**Finding the pressure that gives MnHgPb2O4 (P4/mmm) a chosen density**

We want the pressure that brings the density of MnHgPb2O4 (P4/mmm) to 9.565 g/cm³, to within 0.070 g/cm³. Calculations with PBE in VASP are used to find it. Runs are limited to 0, 2.5, 5 and 7.5 GPa, and no other setting can be chosen.

The search begins with a run at 2.5 GPa, which gives 9.117 g/cm³.

The current value is too low. Since pressure raises the density, the next setting has to lie on the side that corrects this, which is 7.5 GPa. It gives 9.851 g/cm³.

A linear estimate based on the last two runs points to about 5.6 GPa. At 5 GPa, the closest setting available, we obtain 9.533 g/cm³.

With that, the target is reached within the tolerance and the workflow stops.